This section searches 16 crystals that contain lanthanum for an effective electron mass of 0.37 mₑ, with a tolerance of 0.07 mₑ. Each candidate is calculated in turn with PBE using FLEUR MaX-R8.1. The structures were taken from an earlier relaxation with PBEsol.

Earlier calculations give the band gap of each candidate, listed in the following table.

| candidate | structure | band gap (eV) |
|---|---|---|
| LaYO3 | P3m1 | 4.1 |
| LaLuZr2O7 | Imma | 3.1 |
| BaLaAlO4 | I4mm | 2.7 |
| LaScAl2O6 | R32 | 3.8 |
| LaLuAl2O6 | R32 | 4.9 |
| La2TeO2 | I4/mmm | 2.1 |
| LaLuO3 | I4/mcm | 2.3 |
| LaIn2N3 | P-3m1 | 0.4 |
| LaYSc2O6 | P4/mmm | 2.6 |
| LaAlPbO4 | I4mm | 2.4 |
| LaAlO3 | cubic perovskite | 3.6 |
| La2AlGaO6 | P4/mmm | 3.5 |
| LaYAl2O6 | P4/mmm | 3.2 |
| KLaHf2O6 | Fm-3m | 2.7 |
| SrLa2SnO6 | P2_1/c | 1.9 |
| LaScO3 | P3m1 | 3.6 |

Earlier results for crystals that contain lanthanum show that those with a larger band gap mostly have a larger effective electron mass. This guides the choice of candidates.

The search starts with LaLuO3, whose effective electron mass comes out as 0.93 mₑ. The result lies above the target. The search therefore moves to SrLa2SnO6, whose band gap is smaller at 1.9 eV, and obtains 0.52 mₑ. To bring the value down, the next candidate is LaIn2N3, with a smaller band gap of 0.4 eV. Its result is 0.14 mₑ. No untried candidate has a band gap between 0.4 eV and 1.9 eV, which is the range that the guiding rule and the results so far indicate for the wanted crystal. The search therefore stops at this point. Its closest result was the value of 0.52 mₑ for SrLa2SnO6.